The aim is to find which of 9 oxygen vacancies in crystals that contain oxygen has a defect formation energy of 7.23 eV, to within 0.10 eV. The defect formation energy is calculated for one candidate at a time with LDA in GPAW.

The candidates and their maximum shift of a host atom, as obtained in earlier calculations, are tabulated below.

| candidate | crystal structure | defect | max. shift of a host atom (Å) |
|---|---|---|---|
| ZrHfO4 | P-4m2 | O vacancy (site 2 of 2), −0.75% biaxial strain in the (001) plane, cell of 23 atoms | 0.1 |
| Mg2ZnO3 | P-3m1 | O vacancy (next to 6 Mg), +1.2% biaxial strain in the (0001) plane, cell of 23 atoms | 0.0 |
| BaSrTi2O6 | Cm | O vacancy (site 3 of 4), cell of 29 atoms | 0.1 |
| GeO2 | P3_221 | O vacancy, cell of 26 atoms | 0.3 |
| KLaTi2O6 | P4/mmm | O vacancy (site 3 of 3), cell of 39 atoms | 0.2 |
| Zr3NbO8 | Pmm2 | O vacancy (site 2 of 6), cell of 23 atoms | 0.3 |
| Ba3SrTa2O9 | P-3m1 | O vacancy (6-fold site), cell of 29 atoms | 0.2 |
| TiNbO4 | Cmmm | O vacancy (next to 2 Nb and 1 Ti), cell of 23 atoms | 0.2 |
| SiGeO4 | P2_1 | O vacancy (site 4 of 4), cell of 23 atoms | 0.5 |

For oxygen vacancies in crystals that contain oxygen, previous results indicate that the defect formation energy is mostly lower where the maximum shift of a host atom is larger, and the search makes use of this. The first candidate is the O vacancy in Ba3SrTa2O9, whose defect formation energy comes out at 6.63 eV. This is too low, so a crystal with a smaller maximum shift of a host atom comes next: the O vacancy in ZrHfO4, whose maximum shift of a host atom is 0.1 Å. It gives 6.62 eV. The result for the O vacancy in ZrHfO4 moved away from the target, against the rule of thumb, so the maximum shift of a host atom is evidently not the only factor. The search continues. Since the result is below the target, the O vacancy in Mg2ZnO3 is chosen next for its smaller maximum shift of a host atom of 0.0 Å. Its result is 7.27 eV. This is the crystal that was sought, and the search ends here.